**Search over biaxial strain in its plane for a target minimum direct gap of GaS (single layer)**

The target was a minimum direct gap of 2.1 eV, within 0.1 eV, for GaS (single layer), to be reached by choosing the biaxial strain in its plane. The calculations were done with r2SCAN+SOC in the unnamed code. Only 0, +1.2, +2.4 and +3.6 % were available as settings for the runs.

The starting point was +1.2 %, where the value came out as 2.7 eV.

The value exceeded the target, and one run alone gave no direction. A run at +2.4 % followed and gave 2.4 eV.

A linear estimate from the last two runs put the target at about +3.6 %, so the next run was at +3.6 %, the closest setting available. It gave 2.1 eV.

Since this lay within the tolerance, the search was complete.